Finding the biaxial strain in the (0001) plane that gives GaInSeS (P3m1) the wanted density

Goal: find the biaxial strain in the (0001) plane at which the density of GaInSeS (P3m1) is 4.919 g/cm³, give or take 0.010 g/cm³. The calculations are done with LDA in GPAW 26.7.0. The available settings are 0, +1.2, +2.4 and +3.6 %, and no others can be run.

Starting at 0 %, we get 5.127 g/cm³.

So far the result is too high. The physics helps here: stretching a crystal usually lowers its density. Following that, we go to +1.2 %, which gives 5.053 g/cm³.

A straight line through the last two runs reaches the target at about +3.4 %. The nearest available setting is +3.6 %, which gives 4.923 g/cm³.

With 4.923 g/cm³ at +3.6 %, we are within range of 4.919 g/cm³. The search needed three runs.